Which of the films that contain oxygen comes closest to the wanted electron affinity

The question here is which of 14 films that contain oxygen has an electron affinity of 3.22 eV, within 0.20 eV, where the electron affinity is calculated with r2SCAN in VASP one candidate at a time.

Below is the band gap of every candidate as obtained in earlier calculations.

```
candidate        crystal structure    film  band gap (eV)
La2SO2(11-20)                P-3m1   6.0 Å            2.7
HfSnO4(001)                 P2_1/c  10.7 Å            3.0
CsClO4(001)                  F-43m   4.0 Å            6.4
GeSnO4(001)                 I4_1/a   5.4 Å            2.0
TiGeO4(001)                 P2_1/c   4.9 Å            2.8
MgScGaO4(11-20)                R3m   6.6 Å            3.8
CaWO4(101)                  I4_1/a  14.2 Å            4.6
NaIO4(001)                  I4_1/a   5.7 Å            3.1
YScO3(010)                  P2_1/m   3.7 Å            4.1
ThGeO4(110)               I4_1/amd  12.8 Å            4.2
TiO2(110)                   rutile   6.5 Å            2.8
Bi2TeO2(101)                I4/mmm   7.6 Å            1.2
Sc2O3(0001)                  P-3m1   5.5 Å            4.5
HfGeO4(100)                   Cmmm  12.9 Å            1.7
```

Among films that contain oxygen, a larger band gap has mostly gone together with a smaller electron affinity in earlier results. We use this to choose the next candidate. A first calculation for CaWO4(101) gives an electron affinity of 1.82 eV. Below target. The next choice is MgScGaO4(11-20), with a smaller band gap of 3.8 eV. Its result is 2.32 eV. Drawing a straight line through the two latest results suggests a band gap of roughly 2.4 eV. The closest remaining crystal is La2SO2(11-20), at 2.7 eV, which yields 1.47 eV. The result for La2SO2(11-20) moved away from the target, against the rule of thumb, so the band gap is clearly not all that counts. The search continues. Because the result is too low, we choose Bi2TeO2(101) next, whose band gap of 1.2 eV is smaller. Its value is 3.17 eV. That matches the target of 3.22 eV closely enough, and this crystal is the one the search was after.